## Finding a crystal with a wanted shear modulus among crystals that contain oxygen

The task is to find which of 16 crystals that contain oxygen comes to a shear modulus of 40.3 GPa, allowing 3.0 GPa. The candidates are calculated with r2SCAN+D3(BJ) in the unnamed plane-wave code, one at a time. The following table shows the formation energy of the candidates, which is known from earlier calculations.

| candidate | formation energy (eV/atom) |
|---|---|
| ScZn2Ga3O8 (R-3m) | -2.31 |
| Ba2TaAlO6 (Fm-3m) | -3.35 |
| ScInCu2O4 (P-3m1) | -1.96 |
| LiWO3 (R-3c) | -2.30 |
| Sr3LiNbO6 (R-3c) | -3.06 |
| Ba2TiSiO6 (Fm-3m) | -3.19 |
| AlInCu2O4 (P-3m1) | -1.70 |
| ZrGeO4 (Cmmm) | -2.70 |
| MgSnO3 (R-3) | -2.37 |
| ScZnGaO4 (Imma) | -2.60 |
| Sc2Zr2O7 (Fd-3m) | -3.58 |
| TiO2 (I4_1/amd) | -3.34 |
| LuBiS2O (P4/nmm) | -1.94 |
| MgZnH4O4 (C2/m) | -1.59 |
| YTlO3 (R32) | -2.31 |
| CdHg3O4 (Pm) | -0.60 |

For crystals that contain oxygen, previous calculations suggest that a higher formation energy usually goes together with a smaller value of the shear modulus. The search made use of this trend.

ScZnGaO4 is calculated first, with a result of 78.4 GPa.

This is too high, so the next candidate has a higher formation energy: AlInCu2O4, with -1.70 eV/atom. It gives 52.4 GPa.

A straight line through the two latest results points to a formation energy near -1.28 eV/atom. The remaining candidate closest to this is MgZnH4O4 (-1.59 eV/atom). The calculation yields 42.1 GPa.

This matches the target of 40.3 GPa within the tolerance, so the search among the crystals ends here.